## Finding the biaxial strain in the (0001) plane that gives Ga5In3Te3Se5 (P3m1) a target mean nearest-neighbour distance

For Ga5In3Te3Se5 (P3m1), the biaxial strain in the (0001) plane is varied until the mean nearest-neighbour distance comes to 2.6054 Å within 0.0020 Å. Runs use UPET with PET-OMat-S+D3(BJ). Each run must use one of the following settings: -3, -1.5, 0, +1.5 and +3 %.

Starting at 0 %, the result is 2.5941 Å. It is known that stretching a crystal usually moves its atoms apart. As the value so far is too low, +3 % is chosen next and yields 2.6183 Å. The linear estimate from the last two runs is about +1.4 %. The next run uses the nearest available setting, +1.5 %, and gives 2.6062 Å. This meets the target 2.6054 Å within the tolerance. The search ends here, after three runs.